BP (wurtzite): mean nearest-neighbour distance against biaxial strain in the (0001) plane

The workflow varies the biaxial strain in the (0001) plane for BP (wurtzite). It stops when the calculated mean nearest-neighbour distance is within 0.0020 Å of 1.9488 Å. All runs use PBE in GPAW 26.7.0. Runs are possible only at the following settings: -1, -0.5, 0, +0.5 and +1 %.

The search starts at 0 %. The result is 1.9646 Å. The current value is too high. It is known that stretching a crystal usually moves its atoms apart. The search therefore moves to -1 %, which gives 1.9493 Å. This meets the tolerance. The workflow ends the search.